Target: a volume per atom of 16.055 Å³ for K3SbO4 (P2/c), within 0.100 Å³. Calculations with MACE-MPA-0+D3(BJ) in MACE search over share of K replaced by Na. Runs can be made at 0, 16.7, 50, 83.3 and 100 % and at no other settings.

At 100 %, the result is 12.232 Å³.

The first run used the extreme setting and gave a value that is too low, so only settings on one side remain. The next is 50 %, which gives 14.809 Å³.

A straight line through the last two runs reaches the target at about 26 %. The nearest available setting, 16.7 %, gives 16.066 Å³.

This is within tolerance of the target, 16.055 Å³, and the search ends after three runs.